This search covers 9 crystals that contain selenium. The goal is a bulk modulus of 48.7 GPa, within 0.3 GPa. Each candidate is calculated in turn with bond-order in LAMMPS. The table below lists the volume per atom of each candidate. These values come from earlier calculations.

| candidate | structure | volume per atom (Å³) |
|---|---|---|
| Cd2TeSe | P3m1 | 30.67 |
| Cd4Te3Se | P-43m | 32.32 |
| Cd4TeSe3 | P-43m | 29.08 |
| Cd2TeSe | P-4m2 | 30.63 |
| Cd2TeSe | R3m | 30.66 |
| Cd2TeSe | Pmn2_1 | 30.58 |
| Cd5Te4Se | R3m | 32.66 |
| CdSe | zinc blende | 27.60 |
| Cd6TeSe5 | Cm | 28.54 |

Candidates are chosen with one trend in mind. In earlier results for crystals that contain selenium, those with a larger volume per atom mostly show a lower bulk modulus. The search starts with Cd2TeSe (P-4m2). The result is 43.6 GPa. The value falls short of the target. The search moves to a smaller volume per atom. Cd6TeSe5 has 28.54 Å³ and gives 48.7 GPa. This crystal is the one that was searched for.